This page records a search among 10 single layers for an electron affinity of 2.7 eV, with a tolerance of 0.1 eV. Each candidate is calculated in turn with revTPSS in VASP 6.6.1. Before these calculations, all structures had been relaxed using PBE. From previous calculations, the band gap of each candidate is as follows.

```
candidate	band gap (eV)
GaAgBr4	1.6
SnSe2	0.8
MgCdI4	2.5
MgCd3I8	2.6
SiC	2.6
MgI2	3.9
Mg3CdI8	2.7
SnS2	1.7
SbAsTe2Se	0.7
Zr3Se5S	0.7
```

Among single layers, a larger band gap has mostly gone with a smaller electron affinity in earlier results. We use this to choose the next candidate. For GaAgBr4, the first candidate, the calculated electron affinity is 4.7 eV. The result is too high. Choosing a larger band gap, we take MgI2, whose band gap is 3.9 eV, and get 2.7 eV. This is the crystal we were looking for, so the search ends here.